**The Fermi velocity of AlBiAsP (Pmm2) versus the pressure, and where it meets the target**

Using PBEsol in GPAW 26.7.0, I searched for the pressure at which AlBiAsP (Pmm2) has a Fermi velocity of 5.583 ×10⁵ m/s, within 0.005 ×10⁵ m/s. The available runs are at 0, 0.5, 1 and 2 GPa, and computing at any other setting was not possible.

First try: 0 GPa, which gives 5.523 ×10⁵ m/s. With the first run at the end of the range already too low, the search could only move one way. Running 0.5 GPa gave 5.554 ×10⁵ m/s. From a linear estimate through the last two runs, the target should be near 0.97 GPa. The closest available setting, 1 GPa, gives 5.580 ×10⁵ m/s. With that, the target is met within tolerance and no further runs are needed.